Target: a minimum direct gap of 1.703 eV (tolerance 0.020 eV) for NaGaTe2 (I4/mcm), adjusted through the thickness of a film with (101) faces. Method: HSE06@PBE, GPAW 26.7.0. Structural relaxation was carried out beforehand with PBEsol. The computed settings are restricted to 7.8, 10.4, 13 and 15.5 Å.

Starting at 7.8 Å, the calculation gives 1.865 eV. A value that is too high at the very end of the range leaves only the settings on one side to be tried, and the search accordingly moved to 10.4 Å, where the result was 1.709 eV. The deviation from the target of 1.703 eV is within the tolerance, and the search ends after two runs.